**Worked exercise: setting the uniaxial stress of Au (fcc) through the strain along [001] under uniaxial stress**

For Au (fcc), the question was which strain along [001] under uniaxial stress would bring the uniaxial stress to 0.7 GPa, within 0.1 GPa. Runs with r2SCAN+D3(BJ) in GPAW 26.7.0 were made to settle it. Runs could be carried out only at -1.6, -0.8, +0.8 and +1.6 %, so the search was restricted to these settings.

The first run, at −1.6 %, gave −0.7 GPa. The result so far was too low. Since more stretching needs more tensile stress, the next run used −0.8 %, which gave −0.3 GPa. The last step went the right way but not far enough, so the next run was made further on, at +0.8 %. It gave 0.3 GPa. Treating the last two results as lying on a straight line gave an estimate of about +1.87 %, so the next run was made at +1.6 %, yielding 0.7 GPa. With the result inside the tolerance around the target of 0.7 GPa, the search finished after four runs.